The question is at which biaxial strain in the (0001) plane the orbital moment of the most magnetic element of CoAg (R-3m) reaches 0.1089 μB, within 0.0005 μB. I answer it with r2SCAN calculations in the unnamed code. The protocol allows runs at -0.8, 0, +0.8 and +1.6 % and at no other settings.

The first run, at 0 %, gives 0.1028 μB. Too low so far. Since a single point does not tell me the direction, I run at +0.8 % as well and obtain 0.1060 μB. The linear estimate from the last two runs is about +1.53 %. The closest setting is +1.6 %. It gives 0.1092 μB. The result lies within the tolerance. I end the search after three runs.

I list the complete sequence of runs below, in the order in which I performed them.

| strain (%) | orbital moment of the most magnetic element (μB) |
|---|---|
| 0 | 0.1028 |
| 0.8 | 0.1060 |
| 1.6 | 0.1092 |